This search targets a density of 5.60 g/cm³, within 0.01 g/cm³, for LiNbO2 (P6_3/mmc). The variable is the strain along [0001] under uniaxial stress, and PBE calculations in VASP supply each value. We restrict the runs to -3.6, -2.4, -1.2 and 0 %, and no intermediate settings are computed.

The search starts at 0 %, where the result is 5.54 g/cm³. The value so far is too low. Since stretching a crystal usually lowers its density, the search moves to −1.2 %, which gives 5.60 g/cm³. This is within the tolerance of the target value, so the search ends.